### Reaching a target density in CsRbBr2 (P4/mmm) by varying the share of Cs replaced by K

Goal: a density of 3.554 g/cm³ for CsRbBr2 (P4/mmm), within 0.030 g/cm³, by choosing the share of Cs replaced by K. Method: PBE, run in the unnamed plane-wave code. Only the settings 0, 33.3, 66.7 and 100 % are open to us.

The first run, at 100 %, gives 3.378 g/cm³. The first run used an extreme setting. Its value is too low. Only settings on one side remain. The next run uses 33.3 %. It gives 3.766 g/cm³.

Draw a straight line through the last two results. It meets the target near 70 %. We run the nearest setting, 66.7 %, and get 3.568 g/cm³. This falls within the tolerance. No further runs are needed.